For Ga6TeSe3S2 (P321), we look for the biaxial strain in the (0001) plane giving a volume per atom of 23.83 Å³, accepting results within 0.06 Å³. The calculations use PBE+D3(BJ) in GPAW 26.7.0. Only the settings -3.6, -2.4, -1.2 and 0 % are available for runs in this workflow.

The search begins with a run at 0 %. The result is 24.61 Å³. Because stretching a crystal usually gives it more volume and the current value is too high, the workflow selects −1.2 % as the next setting. It returns 24.21 Å³.

A linear estimate from the last two results puts the target at roughly −2.3 %, so the next run is at −2.4 %. It gives 23.80 Å³. This lies within the tolerance, so the search ends.

The following table records each of the runs in turn, from first to last.

| strain (%) | volume per atom (Å³) |
|---|---|
| 0 | 24.61 |
| −1.2 | 24.21 |
| −2.4 | 23.80 |